The number of layers at which the ionisation energy of SnS2 (CdI2 type) comes to 6.65 eV, within 0.02 eV, is sought. Calculations were performed with LDA in CP2K 2026.2. No settings other than 1, 2, 3 and 4 layers were considered in the calculations.

The value obtained in the first run, at 4 layers, is 6.55 eV. The extreme setting used first gave too low a value. Consequently, only the settings on one side were left to be tried, and the run with 3 layers followed, yielding 6.64 eV. This value lies within the tolerance, so the search was concluded after two runs.